Target formation energy: -0.5836 eV/atom, within 0.1000 eV/atom. Candidates: 9 crystals that contain niobium. Calculated one by one, PBE, Quantum ESPRESSO 7.5.

Below is the mean nearest-neighbour distance for every candidate, taken from earlier calculations.

| candidate | mean nearest-neighbour distance (Å) |
|---|---|
| ZrTaNb4N6 (P3m1) | 2.21 |
| TiNbRuN3 (P3m1) | 2.10 |
| HfNbC2 (P4/mmm) | 2.27 |
| TiNbAl4Cu2 (P-4m2) | 2.68 |
| Ba3SrNb2O9 (P6_3/mmc) | 2.17 |
| Ba2NbAlO6 (Fm-3m) | 2.17 |
| TiNb2N3 (P-6m2) | 2.20 |
| TiNb (Pmmn) | 2.75 |
| NbCuO3 (R-3c) | 2.00 |

Earlier results on crystals that contain niobium: mean nearest-neighbour distance and formation energy mostly rise together. A larger mean nearest-neighbour distance usually means a higher formation energy. This guides which candidate to try. First candidate: Ba2NbAlO6. Formation energy: -2.9213 eV/atom. Too low a result points to a larger mean nearest-neighbour distance, and TiNbAl4Cu2, at 2.68 Å, is calculated next, yielding -0.2051 eV/atom. Over target, so smaller mean nearest-neighbour distance next. Candidate HfNbC2, mean nearest-neighbour distance 2.27 Å. Result: -0.8041 eV/atom. End of search. Going by the results and the rule used, the mean nearest-neighbour distance we want is between 2.27 Å and 2.68 Å. No candidate left to try is in that window. Nearest so far: HfNbC2 (-0.8041 eV/atom).